The density of states near the Fermi level of Zr2TaMoC4 (C2/m) should come to 0.358 states/eV per atom, within 0.004 states/eV per atom. Calculations in VASP 6.6.1 with r2SCAN show at which biaxial strain in the (100) plane this happens. Runs are possible only at -3, -1.5, 0, +1.5 and +3 %.

At +3 %, the first result is 0.378 states/eV per atom.

The first run sits at an end of the available range, and its value is too high. This leaves settings on one side only. The next run uses 0 % and gives 0.339 states/eV per atom.

A linear estimate places the target at about +1.5 %. Since +1.5 % is the nearest available setting, the next run uses it and gives 0.360 states/eV per atom.

This lies within the tolerance, so the search ends after three runs.